**How the share of Al replaced by In can bring AlN (zinc blende) to a wanted shear modulus**

The aim of this part is to find the share of Al replaced by In at which the shear modulus of AlN (zinc blende) reaches 47 GPa, to within 4 GPa, using optB88-vdW calculations in SIESTA 5.4.2. Only the settings 0, 25, 50, 75 and 100 % were available for the runs.

I started with a run at 0 %, which gives 122 GPa. Run one used an end setting and came out too high. That leaves settings on one side only. Next is 50 %, which gives 74 GPa. Drawing a straight line through the last two results, the target would be reached at about 78 %. The closest setting available is 75 %, and it gives 59 GPa. The last two runs give a straight line that meets the target at roughly 95 %, and the run at the closest available setting, 100 %, gives 46 GPa. This value is sufficiently close to the target, and so no further runs were needed.